## Effect of biaxial strain in its plane on the maximum atomic spin moment of NiO (single layer)

Calculations with LDA in PySCF 2.15.1 were run to find the biaxial strain in its plane that brings the maximum atomic spin moment of NiO (single layer) to 0.67 μB, within 0.01 μB. Structural relaxation preceded the calculations and was done with PBEsol. At present, runs can be set up at -1.5, -0.75, 0, +0.75 and +1.5 % only.

The first run, at 0 %, gives 0.81 μB.
The result exceeds the target. To find which way to move, a second run is made at −1.5 %, with 0.67 μB.
After two runs, the setting −1.5 % gives 0.67 μB, which meets the target.